One candidate at a time, the Young's modulus of 10 crystals of space group Pmn2_1 that contain oxygen is calculated with PET-OMAD-S in UPET until one comes to 151.72 GPa within 7.00 GPa.

The volume per atom of each candidate, from earlier calculations, is listed below.

\begin{tabular}{lr}
\hline
candidate & volume per atom (Å³) \\
\hline
LuHO2 & 10.9 \\
YHO2 & 11.2 \\
Li3BiO4 & 11.9 \\
MgCdW2O6 & 10.8 \\
TiWO5 & 13.1 \\
AlHO2 & 7.0 \\
MgCdGe2O6 & 9.8 \\
InHO2 & 9.9 \\
GaHO2 & 7.9 \\
Li3SbO4 & 11.4 \\
\hline
\end{tabular}

For crystals of space group Pmn2_1 that contain oxygen, earlier data link a larger volume per atom to a lower Young's modulus in most cases, and this steers the selection. Starting with MgCdGe2O6, the calculated Young's modulus is 266.13 GPa. Above target. Next is Li3BiO4, whose volume per atom is larger, at 11.9 Å³. It returns 72.13 GPa. Drawing a straight line through the last two points gives a volume per atom of roughly 11.0 Å³. Nearest among the rest is LuHO2 (10.9 Å³), yielding 150.37 GPa. Close enough to 151.72 GPa, so this crystal is the one looked for.